Looking for a crystal with a chosen density among crystals of three elements

The question here was which of the 11 crystals of three elements reaches a density of 6.1 g/cm³ to within 0.3 g/cm³. I used r2SCAN in GPAW 26.7.0 and calculated the candidates one after the other.

The table below lists the mean atomic mass of each candidate, which was already known.

\begin{tabular}{lr}
\hline
candidate & mean atomic mass (u) \\
\hline
InBP2 (R3m) & 46.9 \\
TaNbAs2 (R-3m) & 105.9 \\
Ba2CdN2 (I4/mmm) & 83.0 \\
SiGe4Sn (P2\_1) & 72.9 \\
WBi2O6 (Cmce) & 77.5 \\
TiTaMo4 (P2/m) & 102.1 \\
Ca2Mn3O8 (C2/m) & 28.7 \\
ScInO3 (R3c) & 41.6 \\
WSiGe (Fdd2) & 94.9 \\
Al5Sb4As (Cm) & 69.7 \\
TiNiGe (half-Heusler) & 59.7 \\
\hline
\end{tabular}

For crystals of three elements, earlier results suggest that the density is mostly higher when the mean atomic mass is higher. I used this rule to pick candidates.

The first candidate I calculated was SiGe4Sn, and its density came out as 5.0 g/cm³. This was too low, so I chose a crystal with a higher mean atomic mass next: Ba2CdN2, whose mean atomic mass is 83.0 u. It gave 5.7 g/cm³. The straight line through the two most recent results meets the target at a mean atomic mass of about 88.8 u. The nearest candidate still left was WSiGe (94.9 u), which gave 11.0 g/cm³. In the end, the search gave no crystal in the range I needed. My results and the search rule placed the wanted mean atomic mass between 83.0 u and 94.9 u, and none of the candidates still open to me has a value there. The nearest result I obtained belongs to Ba2CdN2, with 5.7 g/cm³.